For ZrNb2Pb3O9 (Cmmm), the biaxial strain in the (001) plane is varied until the volume per atom comes within 0.020 Å³ of 13.714 Å³, with each setting calculated in the unnamed code at the r2SCAN level. Runs are restricted to the settings 0, +0.8, +1.6 and +2.4 %.

A first calculation at +1.6 % yields 14.009 Å³. The value obtained so far is too high. Since stretching a crystal usually gives it more volume, the next run is made with +0.8 %, which gives 13.856 Å³. The last two runs are joined by a straight line, which meets the target at roughly +0.06 %. A run at 0 %, the nearest available setting, yields 13.706 Å³. With this result inside the tolerance, the search is complete after three runs.